### Finding the strain along [001] under uniaxial stress at which MgZn4O5 (C2/m) reaches a chosen volume per atom

Calculations with PBEsol in SIESTA are used to find out which strain along [001] under uniaxial stress brings the volume per atom of MgZn4O5 (C2/m) to 9.76 Å³, to within 0.01 Å³. No settings other than 0, +0.75, +1.5 and +2.25 % can be used in the calculations.

At 0 %, the first calculation gives 9.66 Å³.

At this stage the value is too low. Since stretching a crystal usually gives it more volume, the search moved to +0.75 %, and the calculation there gave 9.69 Å³.

A linear estimate from the last two runs gives about +2.50 %. The next run is therefore made at +2.25 %, the nearest available setting, and gives 9.76 Å³.

This is within the tolerance of the target, so the search ends here.

The table below lists all the runs described above, in the order in which they were made.

```
strain (%)  volume per atom (Å³)
0                           9.66
0.75                        9.69
2.25                        9.76
```